The task is to set the pressure so that the lattice parameter c of Si3N4 (P6_3/m) is 2.924 Å, give or take 0.003 Å. We use SevenNet-l3i5 calculations in SevenNet 0.13.0. The runs are limited to 0, 5, 10 and 15 GPa.

We begin with a run at 5 GPa. It gives 2.906 Å. It is known that pressure usually shortens the lattice parameters. The current value is too low, so the next setting was 0 GPa. This run gave 2.925 Å. So the target of 2.924 Å is met within the tolerance. It took two runs.